Pressure required for a target lattice parameter c in Ti2V3MoN6 (P3m1)

This memo describes a search for the pressure at which Ti2V3MoN6 (P3m1) has a lattice parameter c of 14.55 Å, within 0.01 Å. Each run is a calculation with PBE in VASP. Runs are possible at 0, 5, 10 and 15 GPa and at no other setting.

The first run, at 0 GPa, gives 14.76 Å. With the result too high, the choice of the next setting follows from the fact that pressure usually shortens the lattice parameters. Running 10 GPa gives 14.62 Å.

A linear estimate from the last two runs puts the target at about 15.0 GPa. We run the nearest available setting, 15 GPa, and get 14.55 Å. This meets the tolerance, and no further runs are needed.

The runs discussed so far are summarized below, in the sequence in which they were performed.

| pressure (GPa) | c (Å) |
|---|---|
| 0 | 14.76 |
| 10 | 14.62 |
| 15 | 14.55 |